**Y3Sc2InN6 (P3m1): adjusting biaxial strain in the (0001) plane to reach a prescribed mean nearest-neighbour distance**

This search seeks the biaxial strain in the (0001) plane for which Y3Sc2InN6 (P3m1) has a mean nearest-neighbour distance of 2.362 Å, with a tolerance of 0.001 Å. Each run is a PBE calculation performed in VASP. Within this study, a crystal can be evaluated at -1, -0.5, 0, +0.5 and +1 % only.

The search begins at 0 %, where the result is 2.356 Å.

So far the value is too low. It is known that stretching a crystal usually moves its atoms apart. The search therefore moves to +1 %, and the result is 2.368 Å.

The last two results, joined by a straight line, point to about +0.50 %. Calculation at the nearest available setting, +0.5 %, returns 2.362 Å.

This is within the tolerance around the target, and no further runs are needed. The search required three runs in total.